At which biaxial strain in the (0001) plane does the strain normal to the plane of GaInSe2 (P-3m1) reach -1.58 %, within 0.10 %? Calculations with PBE+D3(BJ) in VASP answer this. The accessible settings are limited to -2.4, -1.2, +1.2 and +2.4 %.

The search begins at +1.2 %, giving -0.72 %. The value so far is too high. Since a crystal that is stretched in a plane usually gets thinner across it, the next setting is +2.4 %, which gives -1.60 %. The target -1.58 % is met within the tolerance, which ends the search after two runs.